Among 12 crystals that contain sulfur, which one has a volume per atom of 21.977 Å³, within 0.400 Å³? We calculate the volume per atom one candidate at a time with PET-OMat-S in UPET. To guide the choice, this is the mean atomic mass of every candidate, already known:

| candidate | mean atomic mass (u) |
|---|---|
| Cd4TeS3 (P3m1) | 84.18 |
| MgGa2S4 (Cccm) | 41.71 |
| FeAg2SnS4 (Fmm2) | 64.82 |
| Cd4TeSe2S (P3m1) | 95.91 |
| Ga2Cu2SeS3 (C2) | 55.21 |
| ZnCd2Se2S (Imm2) | 80.03 |
| Ge3Sn2S5 (C2/m) | 61.56 |
| SnSeS (R3m) | 76.58 |
| ReSnTe2S2 (Imm2) | 104.04 |
| Sr2SeS (R-3m) | 71.57 |
| Ag8SeS3 (Pm-3m) | 86.51 |
| MoCS (Cmc2_1) | 46.67 |

So, going by earlier results for crystals that contain sulfur, a higher mean atomic mass mostly means a larger volume per atom, and that is how the candidate is chosen. We start with ZnCd2Se2S, and its volume per atom comes out as 26.347 Å³. We're above the target, so we pick FeAg2SnS4, whose mean atomic mass of 64.82 u is lower. That gives 23.123 Å³. The linear estimate from the last two results is a mean atomic mass of about 59.41 u. Of those left, Ge3Sn2S5 is nearest, with 61.56 u, and it comes out at 22.213 Å³. That settles it: this crystal is the one we were looking for.